Which biaxial strain in the (11-20) plane gives Ge (R-3) a mean nearest-neighbour distance of 2.4633 Å, within 0.0010 Å? Calculations with PBEsol in GPAW 26.7.0 will tell us. Here the choice is fixed in advance: a run is possible at -2.25, -1.5, -0.75 and 0 % and at no other setting.

We start at 0 % and get 2.4849 Å. So far the result is too high. We know that stretching a crystal usually moves its atoms apart. That points us to -0.75 %, which comes out at 2.4772 Å.

Put a straight line through the last two results and it crosses the target around -2.10 %. The closest setting on offer is -2.25 %, which gives 2.4630 Å. That is within the tolerance, so we stop.